We have 11 crystals of space group P3m1 that contain silicon and want one with a minimum optical phonon frequency of 34.2 cm⁻¹, within 3.0 cm⁻¹. The minimum optical phonon frequency is calculated for one candidate at a time, with PET-OMat-S using UPET 0.3.1. We begin with what is already known. Earlier calculations provide the bulk modulus for every candidate, and these values are collected here.

```
candidate    bulk modulus (GPa)
CoNi2Mo2Si4               171.4
VCoRuSi6                  142.6
NiPdRuSi6                 141.9
Si7PbC8                   181.7
Li18Ga5Si3                 30.8
NbSi4C5                   197.5
MoSi3C4                   204.9
Si4GeSnC4                 141.1
Li18Si3Pb5                 31.0
Ti2TaSiC4                 176.6
Si5Ge7                     69.2
```

In earlier results for crystals of space group P3m1 that contain silicon, the bulk modulus and the minimum optical phonon frequency have mostly risen together, so that a higher bulk modulus usually means a higher minimum optical phonon frequency. We follow this pattern when choosing the next candidate. The first candidate is Si7PbC8, with a minimum optical phonon frequency of 56.8 cm⁻¹. Too high. Si4GeSnC4, with a lower bulk modulus of 141.1 GPa, comes next. It yields 81.6 cm⁻¹. With Si4GeSnC4, the value moved away from the target rather than towards it. The bulk modulus alone does not decide the outcome, so the search goes on. Since the value is too high, the search moves to a lower bulk modulus and takes Li18Ga5Si3 (30.8 GPa), which yields 34.1 cm⁻¹. This crystal therefore meets the target, and the search stops after three runs.